Which biaxial strain in the (10-10) plane gives ZnS (P6_3mc) a minimum direct gap of 2.85 eV, within 0.01 eV? Calculations with rSCAN in GPAW settle this. All structures come from a prior relaxation with PBEsol. Only -0.8, 0, +0.8 and +1.6 % are available as settings for the runs.

Our first run uses 0 % and returns 2.82 eV. Since the value is too low and one point gives no direction, we add a run at +1.6 %, which yields 2.62 eV. Since that step goes the wrong way, we try -0.8 %, on the other side, which gives 2.85 eV. This meets the target of 2.85 eV: -0.8 % gives 2.85 eV, after three runs in all.

Here are all of these runs in one table, in the order we ran them.

| strain (%) | minimum direct gap (eV) |
|---|---|
| 0 | 2.82 |
| 1.6 | 2.62 |
| -0.8 | 2.85 |